Goal: find the strain along [001] under uniaxial stress that brings the volume per atom of Ti5CN4 (Immm) to 9.243 Å³, give or take 0.005 Å³. Method: GFN1-xTB, code: tblite. Only -2.4, -1.6, -0.8 and 0 % are available as settings for a run.

A first calculation at 0 % yields 9.335 Å³. Our last value was too high, and since stretching a crystal usually gives it more volume, we know where to look next. The run at -0.8 % gives 9.304 Å³.

The linear estimate from the two latest results is about -2.37 %. At -2.4 %, the nearest available setting, the result is 9.242 Å³. That is within the tolerance, so the search ends here.